Which of these 11 crystals of space group Fm-3m has a maximum zone-centre phonon frequency without LO shift of 296.67 cm⁻¹, within 20.00 cm⁻¹? To find out, we calculate the maximum zone-centre phonon frequency without LO shift candidate by candidate, with PBE in the unnamed code. For reference, we list the mean nearest-neighbour distance of each candidate. These values come from earlier calculations.

```
candidate  mean nearest-neighbour distance (Å)
Na2SnCl6                                  2.70
Sr2HfPbO6                                 2.25
Cs2AlCuI6                                 3.09
Fe3Sn                                     2.61
Sc6Al2CN                                  2.41
Cu3Ru                                     2.55
KSn2BiO6                                  2.22
Cs2CdMoF6                                 2.40
Sr2HfSnO6                                 2.23
Rb2SnCl6                                  2.75
ZrNbPb2O6                                 2.21
```

Earlier results for crystals of space group Fm-3m show that those with a larger mean nearest-neighbour distance mostly have a lower maximum zone-centre phonon frequency without LO shift. We use this to guide the choice of candidates.

1. The first candidate is Sr2HfSnO6, and its maximum zone-centre phonon frequency without LO shift comes out as 807.32 cm⁻¹.
2. This is too high, so we turn to a crystal with a larger mean nearest-neighbour distance: Rb2SnCl6, whose mean nearest-neighbour distance is 2.75 Å. It gives 285.58 cm⁻¹.

Since this falls within the tolerance, this crystal is the answer, found after two runs.